**Which pressure gives the wanted volume per atom for BaF2 (fluorite)**

The task is to find the pressure at which the volume per atom of BaF2 (fluorite) reaches 18.9 Å³, within 0.1 Å³. Calculations with PBEsol in GPAW answer it. Settings are fixed in advance. They are 0, 2, 4, 6 and 8 GPa, and runs are possible at these only.

The search starts at 0 GPa. The result is 19.5 Å³.

So far the result is too high. Since pressure lowers the volume per atom, the search moves to 2 GPa. That run gives 18.9 Å³. This lies within the tolerance. The search took two runs.